Here the task is to pick, out of 11 crystals that contain tin, one whose band gap is 0.985 eV, within 0.100 eV. Each candidate is run separately with mBJ in VASP. Before these runs, all structures were relaxed with PBE.

Each candidate's mean atomic mass is already available and listed here.

| candidate | mean atomic mass (u) |
|---|---|
| HfSn3F10 (Pmmm) | 52 |
| ZnSnN2 (R3m) | 53 |
| Sn4Se5S3 (Cm) | 80 |
| HfSi3GeSnN8 (Pm) | 40 |
| Si2GeSn3N8 (Pm) | 43 |
| MgSnO2 (Pm) | 44 |
| PtSnSe (P2_13) | 131 |
| Ba2SrTi2SnO9 (Cmmm) | 48 |
| ZnSn2PbO6 (Cm) | 61 |
| GeSnTe2 (R-3m) | 112 |
| HfSnS4 (Imma) | 71 |

Earlier results for crystals that contain tin show that those with a higher mean atomic mass mostly have a smaller band gap, which helps guide the choice.

Starting with PtSnSe, the result is 0.524 eV. The value falls short, so the choice falls on GeSnTe2, which has a lower mean atomic mass of 112 u. It gives 0.398 eV. Against expectation, GeSnTe2 lands further from the target, which shows that mean atomic mass isn't the only factor. With the last result too low, Sn4Se5S3 follows (mean atomic mass 80 u, which is lower), and it gives 1.040 eV. This crystal matches 0.985 eV within tolerance, which ends the search.